Calculations with PBE in Quantum ESPRESSO are used to find, among 12 crystals that contain bromine, one whose electronic permittivity equals 2.69 within 0.04. One candidate is calculated at a time. The table below lists, for each candidate, the band gap obtained in earlier calculations.

```
candidate      structure  band gap (eV)
Na2BrCl             R-3m           4.15
Tl3BrCl2           P-6m2           2.20
TlBr         zinc blende           2.93
Rb3BrCl2           P-3m1           4.45
CsCdBr3         P6_3/mmc           2.92
KBrO3                R3m           3.84
CsTlBr2            P-3m1           3.15
Cs3KBr4            Im-3m           3.92
Na3LiBr2Cl2         Cmm2           4.27
Cs2BrCl             R-3m           4.44
CsK3Br4            Im-3m           3.82
Na3LiBr4           P-43m           4.25
```

For crystals that contain bromine, earlier results indicate that band gap and electronic permittivity mostly move in opposite directions. Candidates with a larger band gap are therefore expected to have a lower electronic permittivity.

Calculated first, TlBr has an electronic permittivity of 3.13. The value is above the target. Next comes a crystal with a larger band gap: CsK3Br4, at 3.82 eV. Its result is 2.85. The straight line through the two most recent results reaches the target at a band gap of about 4.33 eV. Na3LiBr2Cl2, whose band gap of 4.27 eV is nearest, yields 2.29. On a straight line through the last two points, the target corresponds to a band gap of approximately 3.95 eV. The nearest remaining crystal, Cs3KBr4 (3.92 eV), gives 2.90. A linear estimate from the last two results places the target near a band gap of 4.04 eV. The closest remaining candidate is Na2BrCl, at 4.15 eV, which yields 2.67. This value lies within the tolerance, which identifies the crystal sought. The search stops after five runs.